The target is a bulk modulus of 63 GPa for AlH3 (R-3c), with a tolerance of 1 GPa. The setting varied is pressure, and each point is calculated with LDA in VASP. Runs are restricted to 0, 1.5, 3, 4.5 and 6 GPa, with no intermediate settings possible.

The first run, at 6 GPa, gives 69 GPa. Since the first run, at the extreme setting, came out too high, the search can only move in one direction. 3 GPa comes next and gives 56 GPa.

A straight line through the two latest results crosses the target at roughly 4.6 GPa. With 4.5 GPa as the nearest available setting, the run gives 63 GPa. That matches the target of 63 GPa within the tolerance, and the search stops here.